I want to find the pressure at which Ge2Sb2Te3SeS (Cm) has a lattice parameter a of 12.57 Å, to within 0.04 Å. The runs use r2SCAN in VASP 6.6.1. The calculations can be set up at 0, 2, 4 and 8 GPa, and at no other settings.

The run at 0 GPa comes out at 13.45 Å. So far the result is too high. It is known that pressure usually shortens the lattice parameters. That points to 2 GPa as the next setting, and it gives 13.09 Å. The straight line through the two latest points crosses the target at roughly 4.9 GPa. At 4 GPa, the nearest setting, the value is 12.87 Å. A linear estimate from the last two points puts the target near 6.7 GPa. I run at 8 GPa, the closest setting, and get 12.57 Å. With this result inside the tolerance, the search is complete after four runs.

Below is the full list of these runs, in the order in which they were run.

| pressure (GPa) | a (Å) |
|---|---|
| 0 | 13.45 |
| 2 | 13.09 |
| 4 | 12.87 |
| 8 | 12.57 |